The question is which of 13 crystals of space group R3m comes within 2 cm⁻¹ of a minimum optical phonon frequency of 68 cm⁻¹. Calculations with PBEsol in VASP 6.6.1 check one candidate at a time.

Earlier calculations supply the volumes per atom listed here for all candidates.

| candidate | volume per atom (Å³) |
|---|---|
| ZnAlSbS | 24.4 |
| Mg2TeSe | 29.6 |
| ZnGaTlO4 | 12.3 |
| ZnAlSbSe | 26.0 |
| Al4InSb5 | 30.3 |
| Hg2TeS | 29.9 |
| Li3NbTe3Se | 33.0 |
| RbBrO3 | 17.6 |
| CdSnBiP | 30.7 |
| Al4Sb3As | 27.7 |
| ZnAlSbTe | 28.7 |
| Ge2TeS | 22.6 |
| HfPbO3 | 14.1 |

The choice follows a trend seen in earlier results for crystals of space group R3m. Those with a larger volume per atom mostly have a lower minimum optical phonon frequency. The first candidate is ZnAlSbTe, with a minimum optical phonon frequency of 44 cm⁻¹. The result falls short of the target. We move to a smaller volume per atom and pick Ge2TeS (22.6 Å³), which gives 47 cm⁻¹. That is too low, so the next candidate has a smaller volume per atom: HfPbO3, at 14.1 Å³. It gives 69 cm⁻¹. This is the crystal sought. The search takes three runs in all.